Target: a minimum direct gap of 4.1 eV, within 0.1 eV, among 11 crystals of space group P2_1/c. Candidates are run one by one with HSE06@PBE in GPAW 26.7.0. The structures used here were relaxed with PBE+D3(BJ) in advance.

The mean atomic mass of each candidate is already known:

```
candidate  mean atomic mass (u)
AsPS3                        40
SiS2                         31
As2S3                        49
SbOF                         52
Sn5O6                        63
P2S3                         32
ZrSe2                        83
NaNbCl6                      41
ZrS2                         52
LiAuI4                      119
InH3O3                       24
```

Among crystals of space group P2_1/c, a higher mean atomic mass has mostly gone with a smaller minimum direct gap in earlier results, and the choice follows this.

For AsPS3, the first candidate, the result is 2.9 eV.

To bring the value up, InH3O3 follows, whose mean atomic mass of 24 u is lower. Result: 4.7 eV.

Joining the last two results by a straight line points to a mean atomic mass of about 29 u. Among the rest, SiS2, at 31 u, is closest. Its result is 4.1 eV.

With this result the search is complete: this crystal meets 4.1 eV.